The aim of this part was to find the thickness of a film with (110) faces at which the surface energy of LiCl (rock salt) reached 0.453 J/m², within 0.005 J/m². To answer this, calculations were run with optB88-vdW in SIESTA. Runs were possible only at the settings 3.6, 7.2, 10.7 and 14.3 Å, so the calculations were limited to these values.

I started at 7.2 Å, which gave 0.530 J/m². The value was above the target. Since one run could not show the direction, a second run was made at 3.6 Å, which gave 0.451 J/m². Since this lay within the tolerance, no further runs were needed, and two runs had been made in total.